## The mean nearest-neighbour distance of Al3As2P (I-4m2) as the strain along [100] under uniaxial stress is varied

We sought the strain along [100] under uniaxial stress at which the mean nearest-neighbour distance of Al3As2P (I-4m2) reaches 2.455 Å, within 0.001 Å. The mean nearest-neighbour distance was calculated with RPBE in VASP 6.6.1. Only -2.25, -1.5, -0.75 and 0 % are available as settings for the runs.

At -0.75 %, the result is 2.450 Å. The current result is too low. Because stretching a crystal usually moves its atoms apart, the search moved to 0 %, which gave 2.455 Å. The target was 2.455 Å, and this result is within the tolerance. The search ended after two runs.